**The search for a specified lattice parameter a among crystals of space group P-43m that contain antimony**

Which of 14 crystals of space group P-43m that contain antimony has a lattice parameter a of 6.28 Å, to within 0.03 Å? To answer this, the lattice parameter a is calculated for one candidate at a time, with LDA in GPAW.

The mean atomic mass is already known for every candidate and is listed in the table below.

```json
[
  {"candidate": "Al3InSb4", "mean atomic mass (u)": 85.35},
  {"candidate": "Ga3InSb4", "mean atomic mass (u)": 101.38},
  {"candidate": "GaIn3Sb4", "mean atomic mass (u)": 112.65},
  {"candidate": "Al3GaSb4", "mean atomic mass (u)": 79.71},
  {"candidate": "In4SbAs3", "mean atomic mass (u)": 100.73},
  {"candidate": "Ga4Sb3As", "mean atomic mass (u)": 89.89},
  {"candidate": "Ti4CoIr3Sb4", "mean atomic mass (u)": 109.51},
  {"candidate": "Sc4NiPd3Sb4", "mean atomic mass (u)": 87.07},
  {"candidate": "Mg4Ni3AgSb4", "mean atomic mass (u)": 72.35},
  {"candidate": "Ga4SbP3", "mean atomic mass (u)": 61.70},
  {"candidate": "LuY3Pt4Sb4", "mean atomic mass (u)": 142.42},
  {"candidate": "AlIn3Sb4", "mean atomic mass (u)": 107.31},
  {"candidate": "Lu3YPt4Sb4", "mean atomic mass (u)": 156.76},
  {"candidate": "Cu3SbTe4", "mean atomic mass (u)": 102.85}
]
```

Since earlier results for crystals of space group P-43m that contain antimony show the lattice parameter a mostly to be larger when the mean atomic mass is higher, the candidates are chosen with this in mind. The search begins with Ti4CoIr3Sb4, for which the calculation gives 5.99 Å. The result is below the target. We therefore move to a higher mean atomic mass and take LuY3Pt4Sb4 (142.42 u), which gives 6.45 Å. That is too high, so the next candidate is a crystal with a lower mean atomic mass: GaIn3Sb4, whose mean atomic mass is 112.65 u. It gives 6.33 Å. At this point the search stops. To fit, a crystal would need a mean atomic mass somewhere between 109.51 u and 112.65 u, as the rule behind the search and the values obtained so far suggest. None of the untried candidates has a mean atomic mass in that interval. The nearest value was 6.33 Å, for GaIn3Sb4.